Calculations with PET-OMat-S in UPET 0.3.1 are used to determine the share of V replaced by Hf at which VCo (CsCl type) has a density of 10.3 g/cm³, to within 0.2 g/cm³. It should be kept in mind that the calculations were restricted to 0, 25, 50, 75 and 100 %.

A first calculation at 75 % gives a value of 11.4 g/cm³. As the result is too high and the direction of change is not yet known, a second calculation at 25 % follows, giving 9.0 g/cm³. A straight line through the last two runs reaches the target at about 52 %. The nearest available setting is 50 %, which gives 10.2 g/cm³. That result is close enough to the target, so no further runs are needed. In total the search took three runs.